Which of 11 crystals that contain iridium has a degree of spin polarisation near the Fermi level of 101.0 %, within 2.0 %? Candidates were calculated one at a time using r2SCAN in GPAW. Values of mean nearest-neighbour distance for all candidates, taken from previous calculations, were as follows.

```
candidate  structure  mean nearest-neighbour distance (Å)
NbCo2Ir      Heusler                               2.6106
MnGa4Ir3       Im-3m                               2.6264
CoCuAgIr        P3m1                               2.6152
Co7Ir3          P3m1                               2.4956
Co6NiIr        P-6m2                               2.4783
AuIr       CsCl type                               2.7556
CeIr3B         Pm-3m                               2.2991
K2IrF6         P-3m1                               2.1265
HfFeIr6        Fm-3m                               2.7495
Ga4CoIr3       Im-3m                               2.6001
CoCuRhIr        P3m1                               2.5832
```

The choice was guided by earlier results for crystals that contain iridium, among which a larger mean nearest-neighbour distance mostly went with a lower degree of spin polarisation near the Fermi level.

Co7Ir3 was calculated first. Its degree of spin polarisation near the Fermi level came out at 34.5 %. Since the value fell short of the target, K2IrF6 was chosen for its smaller mean nearest-neighbour distance of 2.1265 Å. The result was 100.0 %. The result met the target of 101.0 % within the tolerance, so this was the crystal being sought.